## Minimum direct gap of BaZrO3 (cubic perovskite) as a function of shear strain between [110] and [001]

Problem: at which shear strain between [110] and [001] does the minimum direct gap of BaZrO3 (cubic perovskite) reach 3.188 eV, within 0.010 eV? Calculations with PBEsol in the unnamed code answer this. Runs can be carried out at 0, +1.5, +3 and +4.5 % and at no other setting.

First run: 0 %, result 3.358 eV. The first run, made at the end of the available range, gave too high a value. This leaves the settings on one side only. Of these, +3 % is next, and it yields 3.191 eV. The deviation from the target 3.188 eV is within the tolerance. The search ends here.